### Selecting a crystal with a target minimum direct gap from crystals that contain selenium

Among 14 crystals that contain selenium, the aim was to find one with a minimum direct gap of 1.795 eV within 0.050 eV. The minimum direct gap was calculated for one candidate at a time with r2SCAN+D3(BJ) in GPAW 26.7.0. The volume per atom of each candidate, known from earlier calculations, is listed below.

```
candidate     structure  volume per atom (Å³)
Cd2HgSe3           P3m1                  28.6
ZnCd3Se2S2         Cmm2                  25.0
Ga4TeSe3             Cm                  26.0
Al2Ga2Se3S         P3m1                  23.9
In5BiSe9             Cm                  26.2
Al3Ga5Se8          P3m1                  24.6
HfTeSe           P6_3mc                  28.1
Al2GeSe           I-42d                  23.5
Ga2In6Te3Se5         Pm                  30.5
Ga2SeS            P-3m1                  23.1
Ga2TeSe              Cm                  27.4
GaSe               R-3m                  24.5
Mo2SeS3              Cm                  18.4
GaInSeS          P6_3mc                  25.4
```

Candidates were selected using the trend found earlier for crystals that contain selenium: a larger volume per atom mostly came with a smaller minimum direct gap.

A first calculation for HfTeSe yielded a minimum direct gap of 0.909 eV.

The value was below the target. A crystal with a smaller volume per atom, Ga2SeS at 23.1 Å³, was calculated next and yielded 1.806 eV.

With this result, the crystal that was looked for had been found.